## Finding the pressure that gives Sb4Te3Se3 (C2/m) the wanted volume per atom

The goal is a volume per atom of 27.42 Å³ for Sb4Te3Se3 (C2/m), within 0.20 Å³. We change the pressure and calculate the volume per atom with PBE+D3(BJ), using the unnamed plane-wave code. Pick the setting from this list: 0, 1.5, 3 and 6 GPa. Other values cannot be run.

At 0 GPa, the first run gives 29.29 Å³. With 1.5 GPa we get 28.28 Å³. We chose this setting because the last value was too high and pressure lowers the volume per atom.

A linear estimate from the last two runs gives about 2.8 GPa. The nearest setting available is 3 GPa. There we get 27.49 Å³. The result is within the tolerance. The search is done.